# Crystals that contain gallium with a prescribed transverse speed of sound

A transverse speed of sound of 3.4 km/s, within 0.1 km/s, is sought among 10 crystals that contain gallium, calculating the candidates one by one with PBE in the unnamed plane-wave code. Already known for each candidate is the mean atomic mass, listed as follows.

| candidate | mean atomic mass (u) |
|---|---|
| YAlGaN3 (Cm) | 37.94 |
| AlGa2SbAs2 (Pm) | 73.01 |
| GaAlSb2 (Pmn2_1) | 85.06 |
| LuAl2GaO6 (R3) | 39.47 |
| Y2Sc3GaN6 (R3) | 38.87 |
| GaIn4As5 (I-4m2) | 90.36 |
| GaAlN2 (Cm) | 31.18 |
| GaBPN (P3m1) | 31.38 |
| GaInS3 (R-3) | 56.14 |
| LaSc2GaO6 (R3) | 39.45 |

For crystals that contain gallium, earlier results show that a higher mean atomic mass mostly goes with a lower transverse speed of sound, and this guides the choice. The calculation for GaAlN2, taken first, yields 4.9 km/s. Too high. Moving to a higher mean atomic mass, the next candidate is AlGa2SbAs2 (73.01 u), which gives 2.7 km/s. A straight line through the last two results puts the target at a mean atomic mass of about 59.70 u. Of the crystals left, GaInS3 comes nearest, at 56.14 u, and gives 2.4 km/s. The rule of thumb fails for GaInS3, whose result moved away from the target, so more than the mean atomic mass is at work. The search goes on. Since the result is too low, GaBPN is taken next, with its lower mean atomic mass of 31.38 u. It gives 5.2 km/s. Since the result is too high, LaSc2GaO6 is taken next, with its higher mean atomic mass of 39.45 u. It gives 3.5 km/s. The crystal sought is thus found, its value meeting the target of 3.4 km/s within the tolerance.